### The lattice parameter a of HfSnPb2O6 (P4/mmm) as a function of pressure

At which pressure does the lattice parameter a of HfSnPb2O6 (P4/mmm) reach 4.021 Å, within 0.006 Å? Calculations with revTPSS in VASP are used to answer this. Calculations are available at 0, 5, 10, 15 and 20 GPa and at no other settings.

A first calculation is made at 0 GPa and returns 4.110 Å. The value so far is too high. Since pressure usually shortens the lattice parameters, the next setting is 10 GPa, which gives 4.039 Å. The change was right in direction but too small. A run at 15 GPa, further along, yields 4.009 Å. The neighbouring settings 10 GPa and 15 GPa bracket the target of 4.021 Å, yet neither result lies within the tolerance. The closer of the two is 15 GPa, with 4.009 Å. A straight line between the two results reaches the target at about 13.0 GPa.

Each of the runs discussed so far appears in the table that follows, arranged in order of execution.

```
pressure (GPa)  a (Å)
0               4.110
10              4.039
15              4.009
```